## Finding the strain along [100] under uniaxial stress that gives Ba2SrTi3O9 (Amm2) the band gap we want

Suppose we want the band gap of Ba2SrTi3O9 (Amm2) to be 2.43 eV, give or take 0.01 eV. What strain along [100] under uniaxial stress is needed? Calculations with rSCAN, using VASP, will tell us. A separate method, r2SCAN, was used to relax the crystal structures before these calculations were run. We are limited to a fixed set of settings here, namely -2.25, -1.5, -0.75 and 0 %, so no other values can be chosen.

At 0 %, the first run comes out at 2.40 eV. As the first run was made at an end of the range and fell short, there is just one direction left to explore. Trying −1.5 % gives 2.48 eV. The last two runs define a straight line, which crosses the target near −0.56 %. The closest setting on offer is −0.75 %. It gives 2.43 eV. The result is close enough to the target value of 2.43 eV, so no further runs are needed.